Data for crystals that contain lead: locating a given elastic constant C44

Among 12 crystals that contain lead, one with an elastic constant C44 of 68.93 GPa is wanted, to within 1.00 GPa. The elastic constant C44 is obtained for each candidate in turn with MACE-MPA-0, using MACE.

The following table lists the formation energy of the candidates, drawn from calculations carried out earlier.

\begin{tabular}{lr}
\hline
candidate & formation energy (eV/atom) \\
\hline
Ba2HfPbO6 (Fm-3m) & -2.6881 \\
Ge5Pb (P3m1) & 0.1301 \\
Li4Au2SnPb (R3m) & -0.4662 \\
Cd2Pb3Te4Se (R-3m) & -0.4117 \\
CaRu2PbO6 (P4/mmm) & -1.4198 \\
SnPb2Se3 (P-3m1) & -0.5280 \\
Cu6PbSb (P4/mmm) & 0.1670 \\
Pb6Te5Se (P-3m1) & -0.4519 \\
TiNbPb2O6 (P4mm) & -2.2689 \\
MgPbO3 (cubic perovskite) & -0.9491 \\
SrSnPb (P6\_3/mmc) & -0.4112 \\
Ge5Pb2C (P3m1) & 0.5374 \\
\hline
\end{tabular}

Earlier results for crystals that contain lead show that those with a higher formation energy mostly have a lower elastic constant C44. This trend, which holds for crystals that contain lead, guides the choice of candidates. First, Cu6PbSb is calculated, giving an elastic constant C44 of 20.94 GPa. The value is too low. A crystal with a lower formation energy is taken next, Ba2HfPbO6 (-2.6881 eV/atom), and gives 68.69 GPa. Being within the tolerance, this crystal satisfies the search, and no further candidates are examined.